At which share of Co replaced by Mn does the maximum atomic spin moment of FeCo (CsCl type) reach 2.075 μB, within 0.050 μB? We answer this with PBEsol calculations in VASP. Calculations can be done at 0, 33.3, 66.7 and 100 % only.

A first calculation at 100 % yields 1.620 μB.

The search started at an end of the range. That result is too low. The remaining settings all lie on one side. We run 66.7 % next and obtain 2.052 μB. This value is within the tolerance of the target. The search took two runs in total.